The question here is at which share of Sb replaced by Bi the lattice parameter b of Mg3Sb2 (P-3m1) reaches 4.5946 Å, within 0.0060 Å, and we answer it with PBEsol calculations in VASP 6.6.1. Because runs can only be done at 0, 25, 50, 75 and 100 %, the question has to be settled at one of these settings.

Starting from 0 %, the result is 4.5615 Å. The first run used the setting at the very end of the range, and its result came out too low. That leaves only the settings on one side of it, so the next run used 25 %, which gave 4.5828 Å. Fitting a straight line through the two most recent results gives about 39 %, and the nearest setting, 50 %, yields 4.6108 Å. We have to stop here without a match. The settings 25 % and 50 % sit next to each other, and their results bracket the target of 4.5946 Å, but both miss it by more than the tolerance allows. The better one is 25 %, at 4.5828 Å, and a straight line between them crosses the target near 36 %.